The task is to find, among 10 crystals of four elements, a crystal whose band gap is 2.51 eV within 0.20 eV. We use r2SCAN in GPAW and calculate one candidate after the other. For the geometry, we used structures that had already been relaxed with PBEsol. The following table gives the known mean atomic mass for each candidate.

```
candidate   structure  mean atomic mass (u)
BaSrZr2O6        Amm2                 50.34
Sc2BiIO4       P4/mmm                 61.22
Li2HfMoO6          R3                 38.43
NaLiCo2O4        Pmm2                 26.47
NiAgSe2S2        P2/m                 64.77
AlGa3Pb2O8         P1                 55.61
CdHgTeSe         P3m1                129.89
Ca2GaAgTe4      I-42m                 96.02
Cu2Au2BiSb       I4mm                141.96
Cs2GeI3Cl3        R3m                 91.72
```

Earlier results for crystals of four elements show that those with a higher mean atomic mass mostly have a smaller band gap. We use this to guide the choice.

First we calculate BaSrZr2O6 and obtain 3.84 eV. Too high. Next is Cs2GeI3Cl3, whose mean atomic mass is higher, at 91.72 u. Its result is 0.48 eV. Fitting a straight line through the last two results, the target lies near a mean atomic mass of 66.72 u. So we try NiAgSe2S2, with a mean atomic mass of 64.77 u, and obtain 0.00 eV. The result for NiAgSe2S2 is further off, although the rule of thumb said otherwise. This shows that the mean atomic mass does not tell the whole story. We go on. Since we are below the target, we move to a lower mean atomic mass and try AlGa3Pb2O8, with a mean atomic mass of 55.61 u. This gives 4.02 eV. From a linear estimate based on the last two runs, the target should lie at a mean atomic mass near 59.05 u. The closest candidate left is Sc2BiIO4, with 61.22 u. Its result is 2.43 eV. The result is within the tolerance, and this crystal is the one the search was after.